**Search among crystals that contain nitrogen for a target minimum direct gap**

Among 10 crystals that contain nitrogen, one with a minimum direct gap of 0.92 eV (tolerance 0.09 eV) is sought. Each candidate is calculated in turn at the RPBE level in SIESTA.

Known values of the mean atomic mass for all candidates are given in the following table.

| candidate | structure | mean atomic mass (u) |
|---|---|---|
| ScAlN2 | Pna2_1 | 24.99 |
| GaAlN2 | R3m | 31.18 |
| Ga3AlN4 | P3m1 | 36.52 |
| YAlGaN3 | Imm2 | 37.94 |
| La3Ti2N3O4 | Immm | 51.54 |
| AlIn2N3 | Cmc2_1 | 49.77 |
| Sc3AlN4 | Cmmm | 27.23 |
| Ga3InN4 | Pm | 47.50 |
| Sc3In2N5 | C2/m | 43.45 |
| Si3N4 | Fd-3m | 20.04 |

In earlier results for crystals that contain nitrogen, mean atomic mass and minimum direct gap mostly change in opposite directions. Candidates are chosen accordingly.

For Ga3AlN4, the first candidate, the calculated minimum direct gap is 2.12 eV. Since the value is above the target, AlIn2N3 is chosen next for its higher mean atomic mass of 49.77 u. It yields 0.91 eV. With this result the target of 0.92 eV is met. This is the crystal sought.